At which uniaxial strain along z does the volume per atom of GaSb (zinc blende) reach 28.50 Å³, within 0.05 Å³? Calculations with LDA in the unnamed code answer this question. Only the following settings are available for the runs: -3, -2.5, -1.5, -0.5, 0, +0.5, +1, +1.5, +2, +2.5 and +3 %.

The search begins at 0 %, which gives 27.66 Å³. So far the value is too low. Since stretching a crystal usually gives it more volume, the next setting lies on the side that corrects this, and +1 % gives 27.94 Å³. According to a straight line through the last two runs, about +3.00 % should meet the target. The run at +3 %, the closest setting, gives 28.49 Å³. This lies within the tolerance, and the search ends here.